# Screening crystals of space group P2_1 for a chosen density of states near the Fermi level

Among 16 crystals of space group P2_1, one with a density of states near the Fermi level of 0.79 states/eV per atom, within 0.02 states/eV per atom, is sought. Candidates are calculated one at a time with PBE in Quantum ESPRESSO.

The mean atomic mass of each candidate is already known:

| candidate | mean atomic mass (u) |
|---|---|
| CoPtSi2 | 78 |
| CdAgIrSn | 133 |
| CoNiSi2 | 43 |
| CoPdSi2 | 55 |
| MnMoGe2 | 74 |
| Pt2SiGe | 123 |
| CoRuSi2 | 54 |
| Pd2SiGe | 78 |
| CoNiSiGe | 55 |
| CrCoGe2 | 64 |
| MnCrSi2 | 41 |
| Ni2SiGe | 55 |
| NiPtSiGe | 89 |
| Al2CoNi | 43 |
| Mn2AlSb | 65 |
| CoPtSiGe | 89 |

Among crystals of space group P2_1, a higher mean atomic mass mostly goes with lower values of density of states near the Fermi level, according to earlier results. The search uses this.

For CoRuSi2, the first candidate, the density of states near the Fermi level is 0.41 states/eV per atom. The value is too low, so MnCrSi2 is tried next for its lower mean atomic mass of 41 u. It gives 0.78 states/eV per atom. Being close enough to 0.79 states/eV per atom, this crystal ends the search.